To find a crystal among 10 crystals that contain vanadium whose Debye temperature equals 605 K within 10 K, we calculated the Debye temperature candidate by candidate using MACE-MPA-0 in MACE.

The table below lists the mean nearest-neighbour distance of each candidate, as known from earlier calculations.

| candidate | structure | mean nearest-neighbour distance (Å) |
|---|---|---|
| ZrHf2VO8 | C2/m | 2.1336 |
| VBeAg2Se4 | I-4 | 2.3823 |
| Ta2V2WC5 | R-3m | 2.1510 |
| ZrV4N5 | R-3m | 2.0752 |
| ScVMnCo | P4mm | 2.5434 |
| VSiC2 | P3m1 | 1.9082 |
| TaVMo | P3m1 | 2.7057 |
| VAlMoGe3 | Cm | 2.6651 |
| V3Ge2Sn2C3 | P3m1 | 2.0827 |
| Hf2V2WC5 | R-3m | 2.1714 |

The choice of candidates was guided by earlier results for crystals that contain vanadium, in which a larger mean nearest-neighbour distance mostly goes together with a lower Debye temperature.

1. The first candidate, ScVMnCo, gives a Debye temperature of 390 K.
2. As the value lies below the target, the search continued with Hf2V2WC5, which has a smaller mean nearest-neighbour distance of 2.1714 Å and gives 605 K.

With agreement within the tolerance, this crystal is the one sought, found after two runs.